The question is which of 9 crystals of four elements reaches a density of 4.10 g/cm³ to within 0.10 g/cm³. Candidates are calculated one after another with LDA in SIESTA 5.4.2. The mean atomic mass of each candidate is already known and is listed below.

```
candidate            mean atomic mass (u)
TaV2BiO10 (Pm)                      46.56
Ni2PdRuGe4 (Pm)                     76.92
TaNbPdS6 (Cm)                       63.63
ZrWTe2S2 (Pm)                       99.06
AlGaIn2P4 (R3m)                     56.28
BiSbS2I2 (Pmn2_1)                  108.11
Sc2GeTe2Se2 (I-4m2)                 82.24
Li2TaNbO6 (P4/mmm)                  38.37
VWMo2Te8 (P3m1)                    120.62
```

Earlier results for crystals of four elements show that those with a higher mean atomic mass mostly have a higher density. This guides the choice of candidates.

First to be calculated is Sc2GeTe2Se2, with 5.47 g/cm³. This is too high, so a crystal with a lower mean atomic mass is taken next: AlGaIn2P4, with 56.28 u. It gives 4.14 g/cm³. This is the crystal that was sought, and the search ends.